Using MACE with MACE-MPA-0, we determine the biaxial strain in the (001) plane at which the density of Si3Ge3N8 (Pm) comes to 4.279 g/cm³, allowing a tolerance of 0.008 g/cm³. Runs are limited to -1.5, -0.75, 0, +0.75 and +1.5 %, and no intermediate settings are available.

At 0 %, the starting point, the result is 4.239 g/cm³.

So far the value is too low. It is known that stretching a crystal usually lowers its density. The search therefore moves to -0.75 %, which gives 4.277 g/cm³.

This agrees with the target of 4.279 g/cm³ within the tolerance, and the search ends after two runs.